Pressure required for a given volume per atom of VWO5 (I4mm)

At which pressure does the volume per atom of VWO5 (I4mm) come to 16.28 Å³, within 0.04 Å³? Calculations with r2SCAN, performed in VASP, are used to answer this. Only the following settings can be evaluated: 0, 2.5, 5 and 7.5 GPa.

An initial run is made at 5 GPa and gives 15.99 Å³.

The value so far is too low. Since pressure lowers the volume per atom, the next run uses 2.5 GPa, which gives 16.26 Å³. This meets the tolerance, and the search is complete after two runs.